We search for the biaxial strain in the (111) plane that brings the minimum direct gap of MgSe (rock salt) to 1.946 eV, within 0.030 eV, using PBE+D4 calculations in CP2K. Only the settings -1.2, 0, +1.2 and +2.4 % are accessible to the calculations.

The run at 0 % comes first and gives 2.406 eV. Since the value is too high and one point gives no direction, +1.2 % is tried next, giving 2.170 eV.

The last two runs, joined by a straight line, point to about +2.3 %. The nearest setting, +2.4 %, gives 1.941 eV. The result is within tolerance, which ends the search after three runs.